**Finding a crystal with a chosen maximum zone-centre phonon frequency without LO shift among crystals of three elements**

Among 9 crystals of three elements, we look for a maximum zone-centre phonon frequency without LO shift of 650.60 cm⁻¹. Anything within 10.00 cm⁻¹ will do. The maximum zone-centre phonon frequency without LO shift comes from revPBE calculations in VASP, done for one candidate after another.

The mean atomic mass needs no new calculation. Here are the known values for all candidates.

```
candidate         structure  mean atomic mass (u)
Al2SbAs               P-4m2                    63
Si2Ge3Sn              I-4m2                    65
Li4BrCl3               Cmmm                    27
AgNbO3     cubic perovskite                    50
GaAl3N4               Pm-3m                    26
TaCo2Rh              P4/mmm                   100
TaCo2Ir              P4/mmm                   123
LiNbO3     cubic perovskite                    30
KNbO3      cubic perovskite                    36
```

We can use a trend seen in crystals of three elements. Those with a higher mean atomic mass mostly have a lower maximum zone-centre phonon frequency without LO shift.

1. The first candidate is TaCo2Rh. Its maximum zone-centre phonon frequency without LO shift comes out at 242.29 cm⁻¹.
2. With the result below the target, the search moved to GaAl3N4, whose mean atomic mass is lower at 26 u, and obtained 653.15 cm⁻¹.

This crystal is the one we were looking for.